### Si2GeSnO8 (Pmmm) and the strain along [010] under uniaxial stress needed for a target minimum direct gap

This search asks which strain along [010] under uniaxial stress gives Si2GeSnO8 (Pmmm) a minimum direct gap of 1.998 eV, to within 0.007 eV. Each step is a revPBE+D3(BJ) calculation in CP2K 2026.2. Only the settings 0, +0.5, +1 and +1.5 % are available for calculation.

Starting at 0 %, we get 2.056 eV. The search starts at an extreme setting, and the value there is too high. That leaves only one direction to go. Setting +0.5 % comes next and yields 2.020 eV. Fitting a straight line to the last two runs, we expect the target at about +0.81 %. The run at +1 %, the nearest setting, returns 1.986 eV. The target of 1.998 eV lies between the results for +0.5 % and +1 %, two neighbouring settings, yet neither result falls within the tolerance. The closer one is +1 %, with 1.986 eV. A straight line between the two results reaches the target at about +0.82 %.